The aim was to find the pressure at which the lattice parameter c of HfAl2PbO6 (I-42m) reached 7.5517 Å, within 0.0060 Å. This was determined by calculations with PBEsol in GPAW 26.7.0. The available settings were limited to 0, 5, 10 and 20 GPa, and no runs were made at other values.

A first calculation at 0 GPa yielded 7.5859 Å. It was known that pressure usually shortens the lattice parameters. As the value was too high, 5 GPa was chosen next, and it gave 7.5552 Å. This lay within the tolerance, and no further settings were tried.